At which biaxial strain in the (001) plane does the volume per atom of Si3GeSn2 (Imm2) come to 24.98 Å³, within 0.04 Å³? We answer this with calculations using MACE-MPA-0 in MACE. The settings available for the runs were -2, -1, 0, +1 and +2 %, and no others.

The search begins at 0 %, with a result of 25.22 Å³. The value so far is too high. Since stretching a crystal usually gives it more volume, the next setting should lie on the side that corrects this, so we try −2 %, which gives 24.77 Å³.

Going by a straight line through the last two runs, the target lies at about −1.1 %. So the next run is at −1 %, the nearest possible setting, which gives 25.00 Å³. That is close enough to the target of 24.98 Å³, and the search stops after three runs.